Finding a target formation energy among crystals that contain lanthanum

The search covers 15 crystals that contain lanthanum and looks for a formation energy of −2.30 eV/atom ± 0.10 eV/atom. Each candidate gets its own PBE calculation in Quantum ESPRESSO. Each candidate already has a calculated volume per atom. The values are these:

```
candidate,volume per atom (Å³)
La2HfTiO7 (Imma),13.8
LaYCuO4 (Aem2),13.3
La4Lu2ScAlO12 (Cm),14.4
LaAl2Pb2 (P-3m1),29.0
La4P3S (Pm-3m),27.1
Ba2LaTaO6 (R-3),16.5
LaSbO3 (P2_1/m),16.6
LaCu2Ge2 (I4/mmm),18.4
LaIr2Si2 (I4/mmm),17.8
LaAs (rock salt),29.7
LaNbO4 (I4_1/a),14.5
LaFe4P12 (Im-3),14.1
LaCuSeO (P4/nmm),18.4
RbSrLaMoO6 (F-43m),16.0
La3InC (Pm-3m),28.9
```

The choice follows a trend seen in earlier results for crystals that contain lanthanum. Those with a larger volume per atom mostly have a higher formation energy.

1. The first calculation treats Ba2LaTaO6 and yields −3.08 eV/atom.
2. That is too low, so the next candidate has a larger volume per atom: LaCu2Ge2, at 18.4 Å³. It gives −0.56 eV/atom.
3. From a straight line through the last two points, the target falls at a volume per atom of about 17.1 Å³. We take LaSbO3 (16.6 Å³), the nearest one left, and get −2.34 eV/atom.

This crystal meets the target of −2.30 eV/atom. The search ends after three runs.